Search over pressure for AlSbO3 (P4mm). Target lattice parameter c: 4.360 Å within 0.003 Å. Each run is an LDA calculation in GPAW. The available settings are 0, 0.5, 1 and 2 GPa. No others can be run.

Run 1, at 0 GPa: 4.382 Å. Pressure usually shortens the lattice parameters. The value so far is too high. So 1 GPa is tried next. It gives 4.350 Å. Drawing a straight line through the two latest runs points to about 0.69 GPa. So the next run is at 0.5 GPa, which gives 4.366 Å. The search ends without a match. Settings 0.5 GPa and 1 GPa bracket the target of 4.360 Å. Neither is close enough. 0.5 GPa comes closest, with 4.366 Å. Interpolating between the two gives about 0.69 GPa.

The table below gives every run described above, in order.

| pressure (GPa) | c (Å) |
|---|---|
| 0 | 4.382 |
| 1 | 4.350 |
| 0.5 | 4.366 |